I ask at which strain along [11-20] under uniaxial stress the mean nearest-neighbour distance of SiSn (P-3m1) reaches 2.5318 Å, within 0.0005 Å, and answer it with PBEsol calculations in VASP. Only the settings -2, -1, 0, +1 and +2 % are open to calculation.

At -1 % the result is 2.5231 Å. The value so far is too low. Since stretching a crystal usually moves its atoms apart, I move to 0 %, which gives 2.5296 Å.

That moved toward the target without reaching it. I continue in the same direction to +1 % and get 2.5303 Å. A linear estimate from the last two runs puts the target near +3.1 %. I run at +2 %, the closest available setting, and get 2.5316 Å. The result falls inside the tolerance, and I stop the search at this point.

The table below gathers every run from this entry, in the order I carried them out.

```
strain (%)  mean nearest-neighbour distance (Å)
-1                                       2.5231
0                                        2.5296
1                                        2.5303
2                                        2.5316
```